This search looks for a crystal with an electron affinity of 5.01 eV, within 0.10 eV, among 14 films with (001) faces that contain oxygen. Each candidate in turn gets an LDA calculation in GPAW. A relaxation with PBEsol precedes these calculations and supplies the crystal structures. From earlier calculations, the band gap of every candidate is already known:

```
candidate	crystal structure	film	band gap (eV)
Zr3Se2O4(001)	–	8 Å, Se at the surface	0.72
HfO2(001)	rutile	8.0 Å	3.04
TiGe2O6(001)	C2	5.8 Å	2.48
ZrO2(001)	–	8 Å, Zr at the surface	2.96
MgWO4(001)	P2/c	9.9 Å	3.12
MgZnO2(001)	–	12 Å, Zn at the surface	1.18
SiO2(001)	P4_32_12	5.3 Å	3.38
ScTaO4(001)	P2/c	10.2 Å	3.23
In2O3(001)	C2/c	10.6 Å	1.31
Ti3Ta2O10(001)	–	7 Å, Ta at the surface	0.18
WPbO4(001)	I4_1/a	11.9 Å	2.84
GeSnO4(001)	P2_1/c	10.2 Å	0.79
SnO2(001)	P4_2/mnm	8.0 Å	0.50
LiGaO2(001)	P4_12_12	9.6 Å	2.61
```

Earlier results for films with (001) faces that contain oxygen show that those with a larger band gap mostly have a smaller electron affinity. This guides the choice of the next candidate.

The search begins with LiGaO2(001). Its electron affinity comes out at 4.05 eV. This is too low, so the next candidate has a smaller band gap: In2O3(001), at 1.31 eV. It gives 5.33 eV. The result lies above the target. We move to a larger band gap and take TiGe2O6(001) (2.48 eV), which yields 5.02 eV. This crystal matches the target of 5.01 eV, so no further candidate is needed.